This search looks among 13 crystals of three elements for one whose c-axis lattice thermal conductivity at 300 K equals 35.75 W/(m K), within 1.00 W/(m K). Candidates are calculated one after the other with PET-MAD-S 1.6 in UPET.

Previous calculations have determined the transverse speed of sound of each candidate. These values are collected in the table below.

\begin{tabular}{lr}
\hline
candidate & transverse speed of sound (km/s) \\
\hline
Al2GaAs3 (I-4m2) & 3.1 \\
ZnGeN2 (R-3m) & 3.8 \\
CaHgF4 (P4/mmm) & 2.2 \\
HgAl2Se4 (I-4) & 2.0 \\
GaIn6Sb7 (R3m) & 2.0 \\
In5As3P2 (R3m) & 2.2 \\
Ge3Sn3N8 (R-3m) & 4.1 \\
MgZnSe2 (P-4m2) & 2.3 \\
InCuO2 (R-3m) & 2.4 \\
Sr2PBr (R-3m) & 2.3 \\
BeHgS2 (P3m1) & 2.3 \\
BaCd2As2 (P-3m1) & 2.1 \\
Sr2AsBr (R-3m) & 2.2 \\
\hline
\end{tabular}

For crystals of three elements, earlier results indicate that the c-axis lattice thermal conductivity at 300 K is mostly higher where the transverse speed of sound is higher. The search uses this to decide which candidate to try.

The search begins with Sr2AsBr, which gives 1.05 W/(m K). Because the value is too low, the search turns to Ge3Sn3N8, which has a higher transverse speed of sound (4.1 km/s). The calculation gives 35.90 W/(m K). This crystal is the one that was looked for, so the search ends here.